# Searching among films with (100) faces that contain phosphorus for a given minimum direct gap

This section searches 10 films with (100) faces that contain phosphorus for a minimum direct gap of 1.152 eV, with a tolerance of 0.040 eV. The minimum direct gap is calculated for each candidate in turn, with PBEsol in VASP. The candidates and their mean nearest-neighbour distance, as found in earlier calculations, are as follows.

```
candidate        crystal structure                    film  mean nearest-neighbour distance (Å)
Ga5SbP4(100)                 I-4m2                   7.9 Å                               2.3643
Ga2In3P5(100)                   C2                   9.0 Å                               2.4226
NaZnP(100)                  P4/nmm                  10.0 Å                               2.5842
AlGa2AsP2(100)               I-4m2                   3.9 Å                               2.3117
AlGa4As4P(100)               I-4m2                   8.0 Å                               2.4075
Ga3In3As5P(100)                  –  12 Å, P at the surface                               2.4527
Sb2PClO(100)                P4/nmm                   7.8 Å                               2.3949
In2PN(100)                  Pmn2_1                   3.8 Å                               2.1770
Al2InP3(100)                  Imm2                   5.9 Å                               2.3724
Al2GaP3(100)                  Imm2                   7.7 Å                               2.3331
```

Among films with (100) faces that contain phosphorus, a larger mean nearest-neighbour distance has mostly gone with a smaller minimum direct gap in earlier results, and the search uses this as a guide. For the first candidate, Al2GaP3(100), the result is 1.497 eV. Since the value is too high, the search turns to a larger mean nearest-neighbour distance, choosing AlGa4As4P(100) (2.4075 Å). It gives 1.265 eV. A straight line through the last two results puts the target at a mean nearest-neighbour distance of about 2.4437 Å. Among the crystals left, Ga3In3As5P(100) comes nearest, at 2.4527 Å, and gives 0.917 eV. By a linear estimate from the last two results, the target lies near a mean nearest-neighbour distance of 2.4222 Å. The closest remaining candidate is Ga2In3P5(100) (2.4226 Å), which gives 1.244 eV. The search ended without a match. Judging by the results so far and the rule that guided the search, the wanted crystal should have a mean nearest-neighbour distance between 2.4226 Å and 2.4527 Å, but none of the untried candidates falls in that range. The closest result was that of Ga2In3P5(100), at 1.244 eV.